## Adjustment of strain along a shortest lattice vector under uniaxial stress to reach a prescribed ionisation energy for SnS2 (single layer)

For SnS2 (single layer), the strain along a shortest lattice vector under uniaxial stress giving an ionisation energy of 6.72 eV within 0.01 eV is located with PBE calculations in Quantum ESPRESSO 7.5. Calculations can be carried out only at -1.6, -0.8, 0, +0.8 and +1.6 %.

A first run is made at +0.8 %, giving 6.83 eV. The value is too high. To find which way to go, a run at 0 % is made, giving 6.82 eV.

Continuing in the same direction, a run at −0.8 % gives 6.77 eV. Linear estimation from the last two runs gives about −1.60 %. The run is made at −1.6 %, the closest available, with the result 6.72 eV. The target of 6.72 eV is thus met within the tolerance, and the search is concluded after four runs.